For Ge3SO6 (Cmcm), we look for the pressure at which the band gap equals 2.684 eV to within 0.006 eV. Each run uses LDA in Quantum ESPRESSO. The crystal structures had been relaxed with rev-vdW-DF2 before these calculations. The setting can take the values 0, 1, 2 and 4 GPa, and runs at intermediate settings are not possible.

The first run, at 2 GPa, gives 2.654 eV.
The result falls short of the target. To find the direction, we run at 0 GPa and obtain 2.695 eV.
Drawing a straight line through the last two points gives about 0.5 GPa. The nearest setting we can use, 1 GPa, yields 2.680 eV.
This is within the tolerance, so the search stops here.